For Si3GeC (Cm), we want the biaxial strain in the (001) plane at which its volume per atom equals 16.77 Å³ within 0.03 Å³. Runs with PBEsol in the unnamed plane-wave code settle this. Only the settings 0, +1, +2 and +3 % were available for the calculations.

At 0 %, the first calculation gives 16.14 Å³. The value so far is too low. Since stretching a crystal usually gives it more volume, the next setting should lie on the side that corrects this, so we try +1 %, which gives 16.35 Å³.

The straight line through the last two points meets the target at roughly +3.0 %. At +3 %, the closest available setting, the result is 16.76 Å³. Since the result now agrees with the target within the tolerance, no further runs are needed.